## Finding the pressure that gives Ga2BP3 (Imm2) a target minimum direct gap

For Ga2BP3 (Imm2), we look for the pressure that gives a minimum direct gap of 1.432 eV within 0.040 eV, using GLLB-SC calculations in GPAW. The structures come from a prior relaxation with r2SCAN. Runs are possible only at 0, 5, 10 and 20 GPa, and the search therefore stays within this set.

We begin with a run at 20 GPa. It gives 1.360 eV. The value from the first run is too low. That run used an extreme setting, so the search moves to the one side left open and tries 5 GPa. The result is 1.671 eV. The runs at 5 GPa and 20 GPa enclose the target. We place the next run at 10 GPa and get 1.564 eV. The target of 1.432 eV lies between the results for the neighbouring settings 10 GPa and 20 GPa, but neither result falls within the tolerance. The closest is 20 GPa with 1.360 eV. A straight line between the two results reaches the target at about 16.5 GPa.